The question addressed here is at which biaxial strain in the (010) plane the density of Cu5AgPt2 (Cmmm) comes to 12.32 g/cm³ within 0.01 g/cm³. Calculations with PBE in SIESTA provide the answer. Calculations are available only at the settings -1.5, -0.75, 0, +0.75 and +1.5 %.

A first calculation at +1.5 % yields 12.28 g/cm³. Physical reasoning fixes the next step. The present value is too low, and stretching a crystal usually lowers its density, so the search continues with 0 %, giving 12.37 g/cm³. A linear estimate from the last two results places the target near +0.83 %. The closest setting available, +0.75 %, yields 12.32 g/cm³. This value lies within the tolerance of the target, so the search stops here.